The volume per atom of Si7GeC6 (Imm2) is to be brought to 11.607 Å³, within 0.006 Å³. The required strain along [001] under uniaxial stress is found by runs with PBE, done in Quantum ESPRESSO. Calculations can be carried out at -0.8, 0, +0.8 and +1.6 %, and at no other settings.

The search is started at 0 %. The result is 11.564 Å³.

+0.8 % is chosen next. The reason is that the current value is too low and stretching a crystal usually gives it more volume. The run at +0.8 % gives 11.604 Å³.

The target of 11.607 Å³ is therefore reached within the tolerance. The search stops here.